Screening of crystals of three elements for a target Debye temperature

It is to be found which of 10 crystals of three elements reaches a Debye temperature of 288.0 K to within 10.0 K. For this, PET-OMat-S calculations in UPET are run on one candidate at a time. The following table lists the mean nearest-neighbour distance of the candidates, taken from earlier calculations.

| candidate | structure | mean nearest-neighbour distance (Å) |
|---|---|---|
| Zr2Hf3N5 | I4/mmm | 2.25 |
| HfW2Si6 | C2/m | 2.64 |
| GdYAs2 | R-3m | 2.93 |
| Mn4Al5Ni | P4/mmm | 2.58 |
| Si2Ge3Sn | I-4m2 | 2.48 |
| Sc5GaN6 | P-62m | 2.09 |
| FeNi2Pt | R3m | 2.53 |
| NiCu2Ag | I4/mmm | 2.62 |
| Ni3RuSi4 | Pm | 2.32 |
| Nb3MoN4 | Pmm2 | 2.21 |

Earlier results for crystals of three elements show that those with a larger mean nearest-neighbour distance mostly have a lower Debye temperature. This trend is used to guide the choice of candidates.

A first calculation was made for Zr2Hf3N5, giving 503.1 K. The last result lies above the target, which points to a crystal with a larger mean nearest-neighbour distance. HfW2Si6, at 2.64 Å, produces 505.4 K. With HfW2Si6, the result moved in the wrong direction, contrary to the rule of thumb. The mean nearest-neighbour distance alone is evidently not decisive, and the search was carried on. Since the result was too high, GdYAs2 was chosen next for its larger mean nearest-neighbour distance of 2.93 Å. A value of 292.6 K was obtained. This crystal is therefore taken to be the one sought, and the search is concluded after three runs.